Which of 12 crystals that contain tin has a maximum zone-centre phonon frequency without LO shift of 435 cm⁻¹, within 10 cm⁻¹? The maximum zone-centre phonon frequency without LO shift is calculated with PBE+D3(BJ) in GPAW 26.7.0, one candidate at a time.

The following values of volume per atom come from earlier calculations on the candidates.

\begin{tabular}{lr}
\hline
candidate & volume per atom (Å³) \\
\hline
Pt2SnS6 (P-31m) & 20.13 \\
ZnSnN2 (R3m) & 13.64 \\
SnPbO2 (P4mm) & 18.51 \\
Al2Sn (CdI2 type) & 19.93 \\
PtSnS4 (P2/m) & 19.98 \\
HfSnS4 (P2/m) & 22.24 \\
CaSnO2 (P4mm) & 17.09 \\
Sn2CO2 (I-4m2) & 14.48 \\
ZrSnCl8 (P2) & 27.24 \\
PtSnS4 (C2/m) & 20.08 \\
CuSn2 (fluorite) & 21.91 \\
HfSnSe2S2 (P3m1) & 23.75 \\
\hline
\end{tabular}

The choice among crystals that contain tin is guided by earlier results. Within crystals that contain tin, a larger volume per atom mostly comes with a lower maximum zone-centre phonon frequency without LO shift.

Sn2CO2 comes first and gives a maximum zone-centre phonon frequency without LO shift of 638 cm⁻¹.

Too high, so the search moves to a larger volume per atom. Al2Sn, with 19.93 Å³, gives 293 cm⁻¹.

The last two results, joined by a straight line, point to a volume per atom of about 17.69 Å³. CaSnO2, at 17.09 Å³, is the closest left and gives 456 cm⁻¹.

A linear estimate from the last two results gives a volume per atom of about 17.46 Å³. Of the remaining candidates, SnPbO2 (18.51 Å³) is closest. It yields 432 cm⁻¹.

This is the crystal that was looked for, and the search ends.